**A crystal with a chosen surface energy among films that contain selenium**

We search 10 films that contain selenium for one with a surface energy of 0.192 J/m² within 0.010 J/m², calculating the surface energy with SevenNet-0 in SevenNet 0.13.0 for one candidate at a time. For each candidate, the mean nearest-neighbour distance is known from earlier calculations and appears in the table below.

```
candidate,crystal structure,film,mean nearest-neighbour distance (Å)
PdSe2(001),Pa-3,9.4 Å,2.493
Cd5Te4Se(010),R3m,6.9 Å,2.757
Ge6TeSe5(010),Cm,11.9 Å,2.582
CuBiSeO(100),P4/nmm,5.8 Å,2.304
MgPbSeS(11-20),P-6m2,7.9 Å,2.657
ZnCuSe2(11-20),R3m,7.9 Å,2.389
ScInSe2(11-20),R3m,3.8 Å,2.729
NaCrSe2(11-20),R-3m,7.4 Å,2.565
Pb3Se2S(010),Immm,6.0 Å,2.789
GaAgSe2(110),I-42d,8.4 Å,2.456
```

In earlier results for films that contain selenium, the surface energy is mostly lower where the mean nearest-neighbour distance is larger. This guides which candidate we examine next.

A first calculation for ZnCuSe2(11-20) gives 0.335 J/m². The value exceeds the target, and we choose NaCrSe2(11-20), whose mean nearest-neighbour distance is larger at 2.565 Å. It gives 0.540 J/m². Here NaCrSe2(11-20) breaks the expected trend, ending further from the target, and mean nearest-neighbour distance therefore cannot decide alone. The search continues. Being above the target, this points to a crystal with a larger mean nearest-neighbour distance, and Pb3Se2S(010), at 2.789 Å, yields 0.100 J/m². The straight line through the last two results meets the target at a mean nearest-neighbour distance of about 2.742 Å, so ScInSe2(11-20), with 2.729 Å, comes next. It gives 0.272 J/m². A linear estimate from the last two points suggests a mean nearest-neighbour distance near 2.757 Å. The closest remaining candidate is Cd5Te4Se(010), at 2.757 Å, giving 0.189 J/m². This crystal is the one sought, and the search ends.